Choosing the thickness of a film with (11-20) faces that gives ZnCdSeS (R3m) its target mean nearest-neighbour distance

Task: determine the thickness of a film with (11-20) faces for which the mean nearest-neighbour distance of ZnCdSeS (R3m) equals 2.3721 Å to within 0.0009 Å, using PBEsol calculations in the unnamed plane-wave code. Restrict the search to 6, 8, 10 and 12 Å, since these are the only settings at which runs can be carried out.

Run 1 at 12 Å: 2.3908 Å.

The first run, at the outermost setting, gave a value that is too high. With that, the search can only move in one direction. Next comes 8 Å, with a result of 2.3760 Å.

The last step went the right way but not far enough, so we go on to 6 Å. It gives 2.3723 Å.

That is close enough to the target, so we stop here.